Choosing the biaxial strain in the (0001) plane for GaS (R-3m) to reach a set volume per atom

The question here is at which biaxial strain in the (0001) plane the volume per atom of GaS (R-3m) reaches 22.55 Å³, within 0.09 Å³. We answer it with SevenNet-0+D3(BJ) calculations in SevenNet 0.13.0. Only the settings -2.4, -1.2, 0, +1.2 and +2.4 % were available for the runs.

The initial setting is +1.2 %, and it gives 22.13 Å³. With the value too low, the choice of the next setting follows from the fact that stretching a crystal usually gives it more volume. Accordingly, +2.4 % is tried next, and it yields 22.59 Å³. The result is close enough to the target of 22.55 Å³, and the search stops after two runs.